## Searching crystals of space group P-43m for a target elastic constant C44

Using LDA in VASP 6.6.1, we calculate the elastic constant C44 of 11 crystals of space group P-43m one by one until one reaches 56.24 GPa, within 4.00 GPa. The following table collects the mean nearest-neighbour distance of the candidates from earlier calculations.

| candidate | mean nearest-neighbour distance (Å) |
|---|---|
| Al4PN3 | 1.98 |
| Ga4PN3 | 2.01 |
| Mg4Te3Se | 2.65 |
| Na2Cd3Te4 | 2.86 |
| Zn4Te3Se | 2.51 |
| Na2Zn3Te4 | 2.73 |
| Ge3As4 | 2.46 |
| Na2Mg3Te4 | 2.84 |
| InB3N4 | 1.69 |
| In4As3P | 2.57 |
| In4PN3 | 2.21 |

Earlier data on crystals of space group P-43m show a tendency that helps here. Those with a larger mean nearest-neighbour distance mostly have a lower elastic constant C44, and the next candidate is chosen accordingly.

1. The first candidate is In4As3P, with an elastic constant C44 of 37.62 GPa.
2. Since the result lies below the target, we turn to a crystal with a smaller mean nearest-neighbour distance. This is Ge3As4, at 2.46 Å, and it gives 40.05 GPa.
3. The last two points, on a straight line, reach the target at a mean nearest-neighbour distance near 1.73 Å. The nearest candidate still untried is InB3N4 (1.69 Å), which gives 171.94 GPa.
4. That is too high, so the next candidate has a larger mean nearest-neighbour distance: Ga4PN3, with 2.01 Å. It gives 114.12 GPa.
5. A linear estimate through the last two results gives a mean nearest-neighbour distance of about 2.33 Å. Next is In4PN3, with 2.21 Å, the closest among the remaining candidates. The result is 60.58 GPa.

After five runs, the search ends without a match. The results so far and the rule that guided the search place the wanted crystal at a mean nearest-neighbour distance between 2.21 Å and 2.46 Å, yet none of the untried candidates falls in that range. The closest result was that of In4PN3, at 60.58 GPa.